The task was to find which of 12 films with (11-20) faces had a work function of 3.3 eV, within 0.1 eV. The work function was calculated with PBEsol in GPAW for one candidate at a time.

Before the search, the mean nearest-neighbour distance of each candidate was collected from earlier calculations:

| candidate | crystal structure | film | mean nearest-neighbour distance (Å) |
|---|---|---|---|
| VReB4(11-20) | P-6m2 | 7.1 Å | 1.860 |
| WSiC2(11-20) | P6_3mc | 7.7 Å | 1.895 |
| TaMoC2(11-20) | P-6m2 | 5.9 Å | 2.074 |
| GeSiC2(11-20) | R3m | 4.7 Å | 1.669 |
| TaSiC2(11-20) | R3m | 9.6 Å | 1.909 |
| SiGe2C(11-20) | P3m1 | 3.5 Å | 1.950 |
| Si2GeC(11-20) | R3m | 10.1 Å | 2.017 |
| BaSi2(11-20) | P-3m1 | 6.1 Å | 2.746 |
| NaCoO2(11-20) | R-3m | 7.2 Å | 1.977 |
| BaAlSi(11-20) | P-6m2 | 4.3 Å | 2.727 |
| NiCu(11-20) | R-3m | 8.7 Å | 2.410 |
| WN(11-20) | WC type | 7.1 Å | 2.121 |

The choice was guided by earlier results for films with (11-20) faces, in which a larger mean nearest-neighbour distance was mostly found together with a smaller work function.

First, TaSiC2(11-20) was calculated, giving a work function of 4.1 eV. Since the result was above the target, I moved to a larger mean nearest-neighbour distance and took NiCu(11-20) (2.410 Å). This gave 4.6 eV. The result for NiCu(11-20) did not follow the rule of thumb and moved away from the target. Other factors besides the mean nearest-neighbour distance must have played a part, and the search went on. Because the result was too high, the search turned to a larger mean nearest-neighbour distance. BaSi2(11-20), with a mean nearest-neighbour distance of 2.746 Å, gave 3.3 eV. The result was within the tolerance, so this crystal was the one looked for.